The task is to find the biaxial strain in its plane at which BiSbTe2Se (single layer) has a film height of 7.020 Å, give or take 0.020 Å. We use PET-MAD-S 1.6 in UPET and try one setting after another. Only 0, +1, +2 and +4 % are available as settings for the runs, and any answer must be chosen from among them.

We begin with a first run at 0 %, which gives 7.166 Å.
Since the first run sat at the edge of the available settings and its value was too high, all remaining candidates lie on one side. Of these, +1 % comes next, and it gives 7.089 Å.
A straight line through the last two runs reaches the target at about +1.9 %. The nearest setting available is +2 %, and it gives 7.009 Å.
The result lies within the tolerance, which means the search is finished. Reaching 7.020 Å took three runs.